A crystal with the target minimum direct gap among crystals of space group Cmc2_1

Which of these 15 crystals of space group Cmc2_1 has a minimum direct gap of 4.3 eV, within 0.2 eV? I answered this with HSE06@PBE calculations in GPAW, one candidate after another. Before these calculations I relaxed the structures with PBE.

I already have the mean atomic mass for all candidates, as follows.

<table>
<tr><th>candidate</th><th>mean atomic mass (u)</th></tr>
<tr><td>Al2InN3</td><td>35</td></tr>
<tr><td>Li2GeO3</td><td>22</td></tr>
<tr><td>TaInO4</td><td>60</td></tr>
<tr><td>SiAs2O5</td><td>32</td></tr>
<tr><td>GaIn2N3</td><td>57</td></tr>
<tr><td>ZnGeO2</td><td>43</td></tr>
<tr><td>Sr2YInTe5</td><td>113</td></tr>
<tr><td>GaB2P3</td><td>31</td></tr>
<tr><td>Cs2PbO3</td><td>87</td></tr>
<tr><td>K3SbS4</td><td>46</td></tr>
<tr><td>Al3PN2</td><td>23</td></tr>
<tr><td>NaGe2N3</td><td>35</td></tr>
<tr><td>Si2N2O</td><td>20</td></tr>
<tr><td>Ga2InP3</td><td>58</td></tr>
<tr><td>Li4SnS3O</td><td>29</td></tr>
</table>

In earlier results for crystals of space group Cmc2_1, the mean atomic mass and the minimum direct gap mostly move in opposite directions, with a higher mean atomic mass usually meaning a smaller minimum direct gap. This guides my choice. I start with Al2InN3, which gives 3.3 eV. That is too low, so I take a crystal with a lower mean atomic mass: Si2N2O, with 20 u. It gives 6.4 eV. That is too high, so I take a crystal with a higher mean atomic mass: SiAs2O5, with 32 u. It gives 4.3 eV. This crystal meets the target within the tolerance, and I stopped after three runs.